We look for a crystal among 10 crystals that contain arsenic with a minimum direct gap of 0.8 eV, to within 0.1 eV. Each candidate is calculated separately, using PBEsol+D3(BJ) in GPAW. The crystal structures were relaxed beforehand with PBEsol, a different method from the one used for these values. To guide the choice, here is the mean atomic mass of every candidate, known before the search.

```
candidate    structure  mean atomic mass (u)
Al2Ga2As3P          Cm                  56.1
MgSiAs2          I-42d                  50.6
Mg2SiSnAs4         I-4                  61.9
Al3Ga2InAs6         Cm                  65.4
AlGaAsP         Pmc2_1                  50.7
AlIn3As2P2          Cm                  72.9
Al3SbAsP          Imm2                  51.4
B3Sb2As           Imm2                  58.5
Al3InSbAs3          Cm                  67.8
Al2Ga2As3P          Pm                  56.1
```

Earlier results for crystals that contain arsenic show that those with a higher mean atomic mass mostly have a smaller minimum direct gap. This guides which candidate to try next.

1. Our first calculation, for AlIn3As2P2, gives a minimum direct gap of 0.5 eV.
2. Since the value is too low, we pick Al3Ga2InAs6, whose mean atomic mass is lower at 65.4 u. The calculation gives 0.9 eV.

This is the crystal the search was looking for.